This part of the report searches for the strain along [001] under uniaxial stress that gives ZrO2 (P4_2/nmc) a mean nearest-neighbour distance of 2.0675 Å, within 0.0010 Å, based on calculations with PBEsol in VASP. Only the settings -2.4, -1.2, 0, +1.2 and +2.4 % were available for the runs.

At 0 %, the first calculation gives 2.0768 Å.

Because the value is too high and the direction is not yet known, the next run was made at +2.4 %, and it gives 2.0675 Å. As this falls within the allowed deviation from 2.0675 Å, the search stopped here, having taken two runs in total.